Finding a crystal with a given elastic constant C12 among crystals of two elements

Take 9 crystals of two elements. We look for an elastic constant C12 of 20.2 GPa, with a tolerance of 5.0 GPa. We calculate one crystal after another with LDA in CP2K 2026.2. Here is the volume per atom of each candidate. We know these from earlier calculations.

| candidate | volume per atom (Å³) |
|---|---|
| NiGe2 (fluorite) | 14.68 |
| ScI3 (P-31m) | 35.44 |
| Mg2Si (antifluorite) | 20.79 |
| FeCo (WC type) | 9.63 |
| MoSe2 (P6_3/mmc) | 19.68 |
| SnC (zinc blende) | 15.24 |
| Tl2Te5 (I4/m) | 33.26 |
| TiC (rock salt) | 9.64 |
| BP (R3m) | 15.38 |

Here is a rule of thumb for crystals of two elements. When the volume per atom is larger, the elastic constant C12 is mostly lower. Earlier results support this, and we use it to choose.

1. We start with BP. The result is 114.4 GPa.
2. Above target. We go to Tl2Te5, with its larger volume per atom of 33.26 Å³, and get 9.3 GPa.
3. Below target. We go to Mg2Si, with its smaller volume per atom of 20.79 Å³, and get 21.4 GPa.

This meets 20.2 GPa within the tolerance. So the search has found its crystal.